Which of 13 crystals of two elements has a longitudinal speed of sound of 7.31 km/s, within 0.10 km/s? We calculate the longitudinal speed of sound one candidate at a time with MACE-MPA-0 in MACE. We start from the known mean atomic mass of all candidates:

```json
[
  {"candidate": "Fe3Co (Fm-3m)", "mean atomic mass (u)": 56.6},
  {"candidate": "Ni4Pd (R-3m)", "mean atomic mass (u)": 68.2},
  {"candidate": "NbRu3 (Cu3Au type)", "mean atomic mass (u)": 99.0},
  {"candidate": "FeCo3 (Cu3Au type)", "mean atomic mass (u)": 58.2},
  {"candidate": "V6Mo (R-3)", "mean atomic mass (u)": 57.4},
  {"candidate": "Ta8C5 (R-3m)", "mean atomic mass (u)": 116.0},
  {"candidate": "AlPd3 (Cu3Au type)", "mean atomic mass (u)": 86.6},
  {"candidate": "CuRh (Pmma)", "mean atomic mass (u)": 83.2},
  {"candidate": "Mn3Fe5 (Im-3m)", "mean atomic mass (u)": 55.5},
  {"candidate": "LiAu8 (I4/mmm)", "mean atomic mass (u)": 175.9},
  {"candidate": "NbZn3 (Cu3Au type)", "mean atomic mass (u)": 72.3},
  {"candidate": "VS (I4_1md)", "mean atomic mass (u)": 41.5},
  {"candidate": "PbS (NiAs type)", "mean atomic mass (u)": 119.6}
]
```

Earlier results for crystals of two elements show that those with a higher mean atomic mass mostly have a lower longitudinal speed of sound. We use this to guide the choice. First we compute NbZn3 and find a longitudinal speed of sound of 6.05 km/s. That is too low, so we take a crystal with a lower mean atomic mass: VS, with 41.5 u. It gives 7.28 km/s. This meets the target 7.31 km/s, so this crystal is the one we look for. The search ends after two runs.